Among 14 crystals that contain silicon, we look for a volume per atom of 11.57 Å³. A deviation of up to 0.50 Å³ is accepted. Candidates are calculated one by one with PET-OMAD-S, using UPET. We already have the mean atomic mass for all candidates. They are listed here.

| candidate | structure | mean atomic mass (u) |
|---|---|---|
| Ta2Pt6Si | P-6 | 173.38 |
| Ta2W2Si3Ge | Pmm2 | 110.81 |
| VSi | Pnma | 39.51 |
| PtSi | Pmma | 111.58 |
| TiNb3Si2C6 | P3m1 | 37.90 |
| Ir6Si2Ge | P-6 | 142.46 |
| Si4GeSn3 | P-43m | 67.64 |
| Ti3Mo3Si2C4 | P3m1 | 44.64 |
| Si4Ge4SnC | R3m | 53.36 |
| ZrSiO4 | P2_1/c | 30.55 |
| Na2Zn2SiSe | P4mm | 47.30 |
| PtIrSiGe | Pmn2_1 | 122.00 |
| Si7Ge3Sn4 | R3m | 63.52 |
| MgZn2Si3N6 | P31m | 26.95 |

For crystals that contain silicon, a higher mean atomic mass mostly means a larger volume per atom. We use this to choose the next candidate. The search begins with Si4GeSn3, which gives 25.40 Å³. Above the target. Next candidate: MgZn2Si3N6, with a lower mean atomic mass of 26.95 u. Result: 10.57 Å³. From a straight line through the two most recent points, a mean atomic mass of about 29.69 u is expected to meet the target. Among those left, ZrSiO4 (30.55 u) is nearest, and its result is 10.02 Å³. The result for ZrSiO4 moved away from the target. This goes against the rule of thumb. So mean atomic mass is not all that counts. The search goes on. Since the result is too low, we choose a crystal with a higher mean atomic mass. This is Ti3Mo3Si2C4, at 44.64 u. Its result is 11.67 Å³. The result is within the tolerance of the target. We have found the crystal.